Calculations with r2SCAN in the unnamed plane-wave code were used to find, among 13 films with (11-20) faces, one whose ionisation energy is 6.2 eV, within 0.1 eV. One candidate was calculated at a time.

The table below gives the band gap for each candidate, as obtained in earlier calculations.

| candidate | crystal structure | film | band gap (eV) |
|---|---|---|---|
| CdSnO3(11-20) | R-3 | 8.2 Å | 1.707 |
| HgCdTe2(11-20) | P3m1 | 9.2 Å | 1.476 |
| NaCoO2(11-20) | R-3m | 10.1 Å | 0.528 |
| Cd5SeS4(11-20) | R3m | 4.2 Å | 2.441 |
| NaBiO3(11-20) | R-3 | 5.6 Å | 1.444 |
| ScAlGaN3(11-20) | P3m1 | 6.4 Å | 2.304 |
| MgZn2N2(11-20) | P-3m1 | 8.3 Å | 0.385 |
| Zn7Al7As2P5S7(11-20) | – | 13 Å, As at the surface | 2.165 |
| NaTaO3(11-20) | R3c | 8.2 Å | 3.396 |
| Zn2SeS(11-20) | P3m1 | 3.9 Å | 3.433 |
| CaCuP(11-20) | P6_3/mmc | 6.0 Å | 0.790 |
| In5AsP4(11-20) | R3m | 8.5 Å | 1.518 |
| ScInCdO4(11-20) | R3m | 5.2 Å | 1.805 |

For films with (11-20) faces, a larger band gap has been found in earlier results to go mostly with a higher ionisation energy. The choice was guided by this.

First, NaCoO2(11-20) was calculated, with a result of 3.6 eV.

Too low a result was obtained, and the next candidate, Cd5SeS4(11-20), was picked for its larger band gap of 2.441 eV. Its result is 6.2 eV.

The tolerance is met, so this is the crystal that was being looked for.